# Searching crystals that contain vanadium for a target mean nearest-neighbour distance

Which of 9 crystals that contain vanadium has a mean nearest-neighbour distance of 2.11 Å, within 0.02 Å? Candidates are calculated one at a time with r2SCAN in the unnamed plane-wave code.

For guidance, the table gives the known mean atomic mass of every candidate.

| candidate | structure | mean atomic mass (u) |
|---|---|---|
| Li3VS4 | P-43m | 25 |
| VB2 | P6/mmm | 24 |
| VSi | Cmmm | 40 |
| V3W | P4/mmm | 84 |
| V2Al | I4/mmm | 43 |
| TiVWSi6 | P2 | 50 |
| TaV | P4/nmm | 116 |
| VCu2 | Immm | 59 |
| VPdPt | Pmmm | 117 |

Earlier results for crystals that contain vanadium show that those with a higher mean atomic mass mostly have a larger mean nearest-neighbour distance. This guides the choice among the candidates. A first calculation on VPdPt returns 2.68 Å. Above target, so the next pick is V2Al, whose mean atomic mass, 43 u, is lower. Result: 2.56 Å. With the value too high, VB2 comes next for its lower mean atomic mass of 24 u, and it gives 1.91 Å. A linear estimate from the last two results places the target near a mean atomic mass of 30 u. The closest remaining candidate is Li3VS4 (25 u), which gives 2.26 Å. All four runs are done, and the search stops without a crystal that meets the target of 2.11 Å. By the rule we followed and the values in hand, the mean atomic mass should lie between 24 u and 25 u. Among the candidates not yet tried, none lies there. Best so far: Li3VS4, with 2.26 Å.